# Searching crystals that contain niobium for a target band gap

Among 15 crystals that contain niobium, one with a band gap of 2.725 eV, within 0.100 eV, is sought. Each candidate gets a separate LDA calculation in ABINIT. Before these calculations, all structures had been relaxed with PBEsol.

For guidance, the mean atomic mass of each candidate is given here.

| candidate | mean atomic mass (u) |
|---|---|
| Nb2AsP3 (Cm) | 58.94 |
| LiNbCl6 (R-3) | 39.07 |
| TaNbO5 (Pmm2) | 50.55 |
| BaNaZrNbO6 (F-43m) | 44.04 |
| Ba3SrTaNbO9 (P3m1) | 61.16 |
| TaNb2W (Heusler) | 137.65 |
| Na3TaNb2O9 (Amm2) | 38.65 |
| NbMoCN (P3m1) | 53.72 |
| Zr2TaNbSi4 (Pmmm) | 71.08 |
| Na3NbS4 (P-43m) | 36.26 |
| Li3TaNb2O9 (Cm) | 35.44 |
| KBaNbPbO6 (F-43m) | 57.25 |
| NbW3C2N2 (Pmm2) | 87.06 |
| KNbO3 (R3m) | 36.00 |
| NbMo3C2N2 (Pmm2) | 54.10 |

Among crystals that contain niobium, earlier results link a higher mean atomic mass to a smaller band gap in most cases. The search uses this. First calculated is Zr2TaNbSi4: 0.000 eV. This is too low, so the next candidate has a lower mean atomic mass: Li3TaNb2O9, at 35.44 u. It gives 2.704 eV. This crystal is the one sought, and the search ends.